Which of 12 films with (100) faces that contain sulfur has an electron affinity of 4.93 eV, within a tolerance of 0.10 eV? To answer this, the electron affinity is computed for each candidate in turn with LDA in GPAW 26.7.0. The crystal structures used in these calculations had previously been relaxed with r2SCAN.

The band gaps of the candidates are known from previous calculations and are given below.

```
candidate      crystal structure    film  band gap (eV)
CdHg4S5(100)                Imm2   6.2 Å           0.94
CdHgS2(100)               Pca2_1  10.8 Å           1.02
GaInS3(100)                 C2/m   8.0 Å           1.30
Zn3TeSeS(100)               Imm2   6.1 Å           1.47
ZrSO(100)                 P4/nmm   5.4 Å           1.58
Mg2SeS(100)                 Pmmn   3.8 Å           1.82
Li2SO4(100)               P2_1/c   8.1 Å           5.90
SnPbTeS(100)                Pmmn   8.7 Å           0.46
NaHS(100)                 P2_1/m  11.3 Å           2.68
TlS(100)                  I4/mcm  11.5 Å           0.94
Pb2SeS(100)               P4/nmm   8.5 Å           1.05
BPS4(100)                    I-4  13.2 Å           2.06
```

Earlier results for films with (100) faces that contain sulfur show that those with a larger band gap mostly have a smaller electron affinity, and this tendency guides the choice of candidates. The first calculation concerns Zn3TeSeS(100) and yields an electron affinity of 4.06 eV. The value lies below the target. The next candidate is therefore CdHg4S5(100), with a smaller band gap of 0.94 eV, and its calculation yields 4.89 eV. With this value the search is complete, as this crystal meets the requirement.